**Finding the strain along [110] under uniaxial stress that gives Ba2CeZrO6 (P4/mmm) the wanted density**

Using PBEsol in VASP, we look for the strain along [110] under uniaxial stress at which Ba2CeZrO6 (P4/mmm) reaches a density of 6.224 g/cm³, allowing 0.006 g/cm³ either way. Only a fixed set of settings is available for runs, namely -1.2, 0, +1.2 and +2.4 %.

The first result, at 0 %, is 6.260 g/cm³. We know that stretching a crystal usually lowers its density. With the current value too high, that points toward +1.2 %, which comes out at 6.220 g/cm³.

With 6.220 g/cm³ at +1.2 %, we are within range of 6.224 g/cm³. The search needed two runs. Interpolated between the runs, exactly 6.224 g/cm³ falls at about +1.08 %.